A crystal is sought among 13 crystals of space group R32 whose band gap lies within 0.100 eV of 2.216 eV. The candidates are calculated in turn with PBE, run in Quantum ESPRESSO 7.5.

Earlier calculations give the following values of volume per atom for the candidates.

| candidate | volume per atom (Å³) |
|---|---|
| YAl2InO6 | 10.319 |
| LaLuAl2O6 | 10.613 |
| BaZrAl2O6 | 11.218 |
| Hf3W3Bi2 | 19.869 |
| ZnSnO3 | 11.873 |
| Zr3O | 18.043 |
| BaSc2ZrO6 | 13.557 |
| BaTiAl2O6 | 11.192 |
| NaLiNb2O6 | 11.570 |
| ZnSiO3 | 9.141 |
| BaHfAl2O6 | 11.185 |
| TiCrO3 | 10.147 |
| CsLiNb2Se6 | 25.387 |

For crystals of space group R32, earlier results suggest that a larger volume per atom usually comes with a smaller band gap, so the choice follows that trend. The first candidate is Zr3O. Its band gap comes out as 0.000 eV. Since the value falls short of the target, we turn to a crystal with a smaller volume per atom, NaLiNb2O6 (11.570 Å³). Its result is 2.282 eV. Since this value is within the tolerance of the target, the crystal is the one sought, found after two runs.